I searched for the pressure at which the density of LaCoO3 (cubic perovskite) comes to 7.411 g/cm³, with a tolerance of 0.020 g/cm³, running MACE-MPA-0 in MACE. Runs are only possible at 0, 2.5, 5, 7.5 and 10 GPa, so I'll stick to those.

My first run was at 0 GPa, which gives 6.978 g/cm³.

The current value is too low. I went to 5 GPa because pressure raises the density, and that run returned 7.212 g/cm³.

The straight line through the last two results hits the target around 9.3 GPa. The closest setting is 10 GPa, and that gives 7.416 g/cm³.

That falls inside the tolerance, and the search took three runs in total.